Identification of a crystal with a specified surface energy among films with (11-20) faces

Among 12 films with (11-20) faces, a crystal with a surface energy of 0.544 J/m² (tolerance 0.090 J/m²) was sought. Each candidate was calculated in turn with PBEsol in VASP.

From earlier calculations, the mean nearest-neighbour distance was available for every candidate:

| candidate | crystal structure | film | mean nearest-neighbour distance (Å) |
|---|---|---|---|
| Ca2SbCl(11-20) | P3m1 | 6.9 Å | 2.80 |
| Cd2HgS3(11-20) | P3m1 | 4.1 Å | 2.45 |
| MgSiN2(11-20) | R3m | 4.6 Å | 1.76 |
| MgZnTe2(11-20) | P3m1 | 6.6 Å | 2.63 |
| Al6CoNiRu(11-20) | P3m1 | 8.1 Å | 2.40 |
| CoCu(11-20) | R-3m | 8.6 Å | 2.38 |
| HfB2(11-20) | P6/mmm | 10.9 Å | 2.01 |
| CoNiCu(11-20) | P3m1 | 3.7 Å | 2.34 |
| FeCoNi(11-20) | P3m1 | 4.9 Å | 2.37 |
| Al2O3(11-20) | R-3c | 4.8 Å | 1.81 |
| In5As4P(11-20) | R3m | 6.4 Å | 2.60 |
| YScAl2N4(11-20) | R-3m | 7.8 Å | 2.03 |

For films with (11-20) faces, earlier results indicated that the surface energy was mostly lower where the mean nearest-neighbour distance was larger. The search made use of this. The initial candidate, HfB2(11-20), yielded a surface energy of 4.035 J/m². The value was above the target. Ca2SbCl(11-20) followed, with a larger mean nearest-neighbour distance of 2.80 Å, and yielded 0.540 J/m². The result met the target of 0.544 J/m² within the tolerance, so this was the crystal being sought.